The task was to find which of 13 crystals that contain oxygen has a minimum direct gap of 2.8 eV, within 0.1 eV. The minimum direct gap was calculated for one candidate at a time with SCAN+rVV10 in VASP.

From earlier calculations, the formation energy was available for every candidate:

| candidate | formation energy (eV/atom) |
|---|---|
| Ba2LaSbO6 (Fm-3m) | −2.987 |
| Mg2SiGeO6 (C2/m) | −2.640 |
| NiO2 (CdI2 type) | −1.014 |
| BaCaSn2O6 (P4/mmm) | −2.483 |
| Ta2O5 (Cmmm) | −3.095 |
| MgHfO3 (R-3) | −3.572 |
| YAuO2 (R-3m) | −2.543 |
| BiVO4 (I4_1/amd) | −2.131 |
| ScVO4 (I4_1/amd) | −3.246 |
| Al2CO (R-3m) | −1.520 |
| Ba4CaO5 (I4/m) | −2.919 |
| Ba4SrO5 (I4/m) | −2.913 |
| HfO2 (Pca2_1) | −3.950 |

The choice was guided by earlier results for crystals that contain oxygen, among which a higher formation energy mostly went with a smaller minimum direct gap.

The first candidate was Ba2LaSbO6, with a minimum direct gap of 4.9 eV. Since the value exceeded the target, Al2CO was chosen for its higher formation energy of −1.520 eV/atom. The result was 1.2 eV. A straight line through the last two results put the target at a formation energy of about −2.154 eV/atom. Of the remaining candidates, BiVO4 came nearest (−2.131 eV/atom) and gave 2.8 eV. The calculation for BiVO4 gave 2.8 eV, which met the target of 2.8 eV. In total, three runs were needed.